We search 9 crystals of space group P3m1 for a minimum direct gap of 2.5 eV, within 0.1 eV, using WC calculations in SIESTA, one candidate after another. From earlier calculations, the volume per atom is already known for each candidate:

\begin{tabular}{lr}
\hline
candidate & volume per atom (Å³) \\
\hline
ScGaO3 & 10.84 \\
TiSiC2 & 11.68 \\
Al2GaAs3 & 23.26 \\
Al2SbP & 24.90 \\
Sc2AlInN4 & 13.64 \\
Ca3SiS & 27.27 \\
AlGa2As2P & 22.34 \\
AlCuNF & 11.74 \\
Be3Cd3Se5S & 21.55 \\
\hline
\end{tabular}

Earlier results for crystals of space group P3m1 show that those with a larger volume per atom mostly have a smaller minimum direct gap, and this guides the choice. The first candidate is AlGa2As2P, with a minimum direct gap of 1.0 eV. The result is too low, so the search moves to a smaller volume per atom. For ScGaO3, with 10.84 Å³, the value is 2.5 eV. That is within the tolerance, so this crystal is the answer, found after two runs.